Finding a crystal with a given minimum direct gap among crystals of four elements

The goal is a minimum direct gap of 2.6 eV, within 0.1 eV. The candidates are 11 crystals of four elements. We compute them one by one using WC in GPAW. The structures were relaxed beforehand. That was done with r2SCAN.

Before any run, we have the mean atomic mass of each candidate. It is listed below.

| candidate | structure | mean atomic mass (u) |
|---|---|---|
| ScAl2GaS6 | R3 | 36.1 |
| HfTiSn2O6 | I4mm | 56.0 |
| Zn2CdSeS2 | P3m1 | 64.4 |
| CaCdSn2P4 | I-4 | 64.2 |
| CaNbVO6 | Cm | 31.1 |
| GaBiTeS2 | Imm2 | 94.1 |
| LuGaIn2O6 | P-6m2 | 57.0 |
| CaZrNi2Sb2 | R3m | 82.0 |
| Ga2InAsP2 | I-4m2 | 65.2 |
| Ba2ZrSnO6 | Fm-3m | 58.1 |
| ZrTiPb2O6 | P4mm | 64.9 |

Here is a rule of thumb for crystals of four elements. When the mean atomic mass is higher, the minimum direct gap is mostly smaller. Earlier results support this, and we use it to choose.

We start with ScAl2GaS6. The result is 1.6 eV.

Below target. We go to CaNbVO6, with its lower mean atomic mass of 31.1 u, and get 2.6 eV.

This is close enough to 2.6 eV. So this crystal is the one we wanted.